## Tuning the density of CoRu4 (R-3m) by biaxial strain in the (0001) plane

At which biaxial strain in the (0001) plane does the density of CoRu4 (R-3m) reach 11.225 g/cm³, within 0.040 g/cm³? PET-OMat-S calculations in UPET answer this. The available settings are -2.4, -1.2, 0, +1.2 and +2.4 %, and no others.

A first calculation at 0 % yields 11.556 g/cm³. So far the result is too high, and stretching a crystal usually lowers its density. The search therefore moves to +1.2 % and obtains 11.344 g/cm³.

A linear estimate based on the last two runs gives about +1.9 %. The closest setting available is +2.4 %, with 11.144 g/cm³. Between the neighbouring settings +1.2 % and +2.4 % the result passes 11.225 g/cm³, yet both miss the tolerance. The nearer is +2.4 % at 11.144 g/cm³, and interpolating between them gives roughly +1.9 %.